This brief searches 10 crystals of the Cu3Au type for one whose Fermi velocity is 3.847 ×10⁵ m/s, to within 0.090 ×10⁵ m/s. Each candidate is calculated in turn with PBEsol, using FLEUR. These calculations start from structures that had already been relaxed with PBE. The table below lists the mean atomic mass of each candidate, which is already known.

<table>
<tr><th>candidate</th><th>mean atomic mass (u)</th></tr>
<tr><td>Ni3Ge</td><td>62</td></tr>
<tr><td>CuAu3</td><td>164</td></tr>
<tr><td>Ni3Si</td><td>51</td></tr>
<tr><td>MnPt3</td><td>160</td></tr>
<tr><td>Ni3Au</td><td>93</td></tr>
<tr><td>Fe3Ni</td><td>57</td></tr>
<tr><td>ScPd3</td><td>91</td></tr>
<tr><td>Mn3Ni</td><td>56</td></tr>
<tr><td>Co3Ag</td><td>71</td></tr>
<tr><td>La3Al</td><td>111</td></tr>
</table>

The choice here is guided by earlier results for crystals of the Cu3Au type: a higher mean atomic mass mostly comes with a higher Fermi velocity.

The first candidate is CuAu3, and its Fermi velocity comes out as 8.847 ×10⁵ m/s. The result lies above the target. The next candidate therefore has a lower mean atomic mass: Ni3Ge, at 62 u, which gives 1.577 ×10⁵ m/s. Next comes Ni3Au, whose mean atomic mass of 93 u is closest to the linear estimate of 94 u. Its result is 2.135 ×10⁵ m/s. The result lies below the target. The next candidate therefore has a higher mean atomic mass: La3Al, at 111 u, which gives 3.166 ×10⁵ m/s. Too low. A higher mean atomic mass should help, so MnPt3 (160 u) comes next and yields 3.898 ×10⁵ m/s. This crystal is the one that was looked for, and the search ends here.